Our goal: tune the biaxial strain in the (001) plane until the longitudinal speed of sound of Rb2S (antifluorite) comes to 3.03 km/s, to within 0.01 km/s. Each run is a PBEsol calculation done in Quantum ESPRESSO. Keep in mind that runs are possible only at -1.6, -0.8, 0, +0.8 and +1.6 %, and at no other setting.

The first run is at 0 %, and it gives 3.10 km/s. The result is too high, and we need a second point to know which way to move. At +0.8 % we get 3.07 km/s. The linear estimate from the last two runs is about +1.87 %. We take +1.6 %, the nearest setting we have, which gives 3.03 km/s. That falls within the tolerance, so we are done.

For reference, the table collects all of those runs in sequence.

```
strain (%)  longitudinal speed of sound (km/s)
0                                         3.10
0.8                                       3.07
1.6                                       3.03
```